Which pressure brings the mean nearest-neighbour distance of NbN (NiAs type) to 2.1796 Å, within 0.0020 Å? The answer is sought with PBEsol in GPAW. Calculations are available only at the following settings: 0, 5, 10, 15 and 20 GPa.

The first run, at 15 GPa, gives 2.1603 Å.

So far the result is too low. It is known that pressure usually brings the atoms closer together. The search therefore continues with 5 GPa and obtains 2.1791 Å. This lies within the tolerance of the target, so the search ends after two runs.